Let's find which pressure brings the volume per atom of W2MoO9 (P4/mmm) to 13.41 Å³, within 0.03 Å³. The calculations use PBE in CP2K 2026.2. Runs exist for 0, 2.5, 5, 7.5 and 10 GPa. Those are the only settings we can pick from.

At 5 GPa, the first calculation comes out at 13.57 Å³. The current value is too high. It is known that pressure lowers the volume per atom. Following that, the next setting is 10 GPa, with a result of 13.31 Å³. A straight line through the last two results hits the target at roughly 8.1 GPa. The nearest setting to that is 7.5 GPa, which gives 13.43 Å³. This is close enough to the target of 13.41 Å³, and we can stop.